# Finding the strain along [0001] under uniaxial stress that gives Ta2Nb3V2C7 (R3m) a desired density

For Ta2Nb3V2C7 (R3m), we searched for the strain along [0001] under uniaxial stress that brings the density to 9.57 g/cm³, allowing a deviation of 0.01 g/cm³, using PBEsol as implemented in VASP. Runs are available at -3, -2, -1 and 0 % and at no other settings.

Beginning at 0 %, we find 9.45 g/cm³.
The value so far is too low. Since stretching a crystal usually lowers its density, the next run moved to -1 %, which gave 9.49 g/cm³.
Following a straight line through the two most recent runs, we expect the target around -3.0 %. At -3 %, the nearest available setting, we obtain 9.57 g/cm³.
This is within the tolerance of the target value, so the search ends here after three runs.